The question for InCuAg (Cm) is which biaxial strain in the (001) plane puts its density at 9.390 g/cm³, allowing 0.005 g/cm³ either way. We find out with r2SCAN calculations in the unnamed code. Only the settings 0, +1, +2 and +3 % were available for the calculations.

We start at 0 %, which gives 9.437 g/cm³. The value so far is too high. Since stretching a crystal usually lowers its density, the next setting should lie on the side that corrects this, so we try +1 %, which gives 9.393 g/cm³. With this result inside the tolerance, we can stop the search.